Search over biaxial strain in the (110) plane for a chosen Drude plasma energy of TiN (rock salt)

For TiN (rock salt), the biaxial strain in the (110) plane is varied until the Drude plasma energy reaches 7.961 eV within 0.007 eV. All runs use PBEsol in the unnamed plane-wave code. The set of permitted settings is limited to -0.5, 0, +0.5 and +1 %.

The initial run is made at 0 % and gives 7.900 eV.

The value is below the target, and the direction is not yet known. A second run is made at -0.5 %, giving 7.965 eV.

This is within the tolerance of the target, and the search ends after two runs.